Using PBEsol in VASP, we calculate the transverse speed of sound of 11 crystals of space group P4mm, one at a time, until we find one at 3.36 km/s within 0.09 km/s. Earlier calculations give us a starting point: the mean nearest-neighbour distance of each candidate, shown in the table below.

```
candidate   mean nearest-neighbour distance (Å)
Zr2Nb2CN                                  2.199
TiPbSeO2                                  2.165
W2Si3Ge                                   2.597
Li2Ag2TeSe                                2.730
CsRbICl                                   3.384
Na2Ag2TeSe                                2.882
Al4CoRh2Ru                                2.527
Ba2HfTiO6                                 2.138
K2Ag2TeSe                                 3.002
TaNbP2O10                                 1.614
BaCa2AsP                                  2.843
```

Among crystals of space group P4mm, a larger mean nearest-neighbour distance usually goes with a lower transverse speed of sound, according to earlier results. This helps us decide which candidate to try next.

Starting with Ba2HfTiO6, we find a transverse speed of sound of 3.70 km/s.

The result is above the target. We therefore move to a larger mean nearest-neighbour distance and try Zr2Nb2CN (2.199 Å), which gives 3.39 km/s.

That makes this crystal the one we wanted, and the search is done.